**Finding the shear strain between [001] and [110] at which GaAs (zinc blende) reaches a target minimum direct gap**

For GaAs (zinc blende), the shear strain between [001] and [110] is sought at which the minimum direct gap equals 0.76 eV to within 0.02 eV. The runs use r2SCAN in the unnamed plane-wave code. Calculations can be done at 0, +2.25, +4.5 and +6.75 % and at no other setting.

Starting at 0 %, the result is 0.96 eV. A value that is too high at the outermost setting leaves a single direction open. The search therefore continues with +2.25 % and obtains 0.86 eV. By a linear estimate from the last two runs, the target lies at about +4.5 %. The next run is at +4.5 %, the nearest available setting, and gives 0.75 eV. This is within the tolerance, and the search ends.